Calculations with r2SCAN+D3(BJ) in the unnamed code serve to determine the biaxial strain in the (001) plane at which ThPt2Ge2 (P4/nmm) reaches a density of 13.34 g/cm³, within 0.02 g/cm³. Calculations can be carried out only at the following settings: -1, 0, +1 and +2 %.

A first run at 0 % yields 13.56 g/cm³.

So far the result is too high, and stretching a crystal usually lowers its density. This points to +2 % as the next setting, which yields 13.35 g/cm³.

After two runs, the search ends at +2 %, where the result of 13.35 g/cm³ meets the target of 13.34 g/cm³.